At which pressure does the density of BN (P6_3/mmc) reach 2.434 g/cm³, within 0.020 g/cm³? We answer this with rev-vdW-DF2 calculations in VASP. The choice of settings is limited to 0, 2, 4 and 8 GPa.

Starting at 0 GPa gives 2.322 g/cm³. So far the result is too low. We know that pressure raises the density. This points to 2 GPa as the next setting, which gives 2.434 g/cm³. The result lies within the tolerance, and the target of 2.434 g/cm³ is met after two runs.